### Adjusting the share of O replaced by S to reach a set volume per atom in MnO2 (Pnma)

We sought the share of O replaced by S at which the volume per atom of MnO2 (Pnma) reaches 12.3 Å³ to within 0.3 Å³, using PBEsol calculations in VASP. Runs are available at 0, 25, 62.5, 75 and 100 % and at no other settings.

The search started at 62.5 %, where the value obtained was 14.1 Å³.

With the value too high and only one run available, the direction was uncertain, so a second calculation was carried out at 25 %. It gave 12.1 Å³.

The result is within the tolerance, and no further runs were needed. In total the search took two runs.

An interpolation between the runs indicates that 12.3 Å³ itself would be obtained at roughly 28.8 %.